# Determination of the thickness of a film with (11-20) faces at which Cd2TeSe (R3m) attains a prescribed minimum direct gap

The question addressed here is which thickness of a film with (11-20) faces yields a minimum direct gap of 1.21 eV for Cd2TeSe (R3m), within 0.04 eV. It is answered by PBE calculations in VASP. Structural relaxation was carried out with PBEsol before the calculations reported here. The settings accessible to the calculations are restricted to 4.5, 6.7, 8.9 and 11.1 Å.

The search is started at 4.5 Å, which yields 1.95 eV. With the first run placed at the extreme setting and its value too high, all remaining candidates lay on one side. Of these, 8.9 Å was calculated next and yielded 1.40 eV. The previous step went in the right direction but not far enough. The next calculation is therefore performed further on, at 11.1 Å, and gives 1.23 eV. The target value, 1.21 eV, is thus reached within the tolerance, and the search was stopped.